This search runs through 11 films with (010) faces, one calculation at a time, until one has an electron affinity of 1.89 eV, within 0.10 eV. All calculations use HSE06@PBE in GPAW 26.7.0. The crystal structures used here had been relaxed beforehand with a different method, PBEsol.

For each of the candidates, the band gap is known from previous calculations:

```
candidate,crystal structure,film,band gap (eV)
Al5InAs3P3(010),Cm,6.0 Å,1.0
GaAgTeSe(010),Cc,12.9 Å,1.9
ZnBeTeS(010),Cm,7.7 Å,3.2
Al3InAs4(010),Cm,8.2 Å,1.8
SiGe(010),Imm2,"3.9 Å, H-capped",2.8
Al3AsP2(010),Imm2,5.9 Å,0.8
Y2Si2O7(010),P2_1/c,16.2 Å,6.0
SrSiN2(010),P2_1/c,10.9 Å,3.2
ZnSiS3(010),Cc,11.1 Å,2.8
Al2GaIn2P5(010),Cm,6.0 Å,1.3
Ga4SbAsP2(010),Cm,10.0 Å,1.3
```

Among films with (010) faces, a larger band gap has mostly gone together with a smaller electron affinity in earlier results, and the search makes use of this.

1. First in line is Al3AsP2(010), with a result of 4.97 eV.
2. This is too high, so the next candidate should have a larger band gap: ZnBeTeS(010), with 3.2 eV. It gives 3.03 eV.
3. The result is above the target. Turning to a crystal with a larger band gap, we pick Y2Si2O7(010) (6.0 eV) and get 1.91 eV.

This is close enough to the target of 1.89 eV, so this crystal is the one the search was looking for, found after three runs.